Using Stillinger-Weber in LAMMPS, we look for the biaxial strain in the (10-10) plane at which the mean nearest-neighbour distance of Hg2TeSe (R3m) equals 2.6923 Å to within 0.0010 Å. Keep in mind that calculations are available only at 0, +1, +2 and +3 %, so the answer has to be one of these settings.

At +1 %, the first calculation yields 2.6843 Å. So far the result is too low. Recall that stretching a crystal usually moves its atoms apart. Following that, we try +3 % next and obtain 2.6997 Å. The linear estimate through the last two runs is about +2.0 %. At +2 %, the nearest setting available, the result is 2.6922 Å. The result lies within the tolerance, and we are done.